### Finding the biaxial strain in the (10-10) plane at which AlN (wurtzite) reaches a chosen minimum direct gap

Our question concerns AlN (wurtzite): what biaxial strain in the (10-10) plane brings its minimum direct gap to 4.39 eV, give or take 0.01 eV? To find out, we run PBEsol calculations in FLEUR MaX-R8.1. Before these calculations, all structures were relaxed with a different method, r2SCAN. The calculations in this exercise can only be run at the following settings: -3.6, -2.4, -1.2 and 0 %.

As a starting point we take 0 %, and the result is 4.18 eV. Run one took an extreme setting and fell short. Settings on one side are all that is left. Trying −1.2 % gives 4.27 eV. A linear estimate from the last two runs puts the target at roughly −2.8 %. The nearest setting available is −2.4 %, which gives 4.34 eV. Fitting a straight line through the last two runs, we expect the target at about −3.3 %, so the next run is at −3.6 %, the nearest possible setting. It gives 4.39 eV. This result is within the tolerance, which completes the search.